The strain along [0001] under uniaxial stress is varied until the calculated transverse strain of Si2GeSn (R3m) comes within 0.02 % of -0.20 %. All runs use PBEsol in SIESTA. Calculations can be carried out only at the following settings: -1, -0.5, +0.5 and +1 %.

Starting at +0.5 %, the calculation gives -0.10 %. At this stage the result was too high. It is known that a crystal that is stretched in one direction usually shrinks across it. Accordingly, the search moved to +1 %, where the calculated value was -0.20 %. As this is within the tolerance of the target value, no further runs were made. The search required two runs.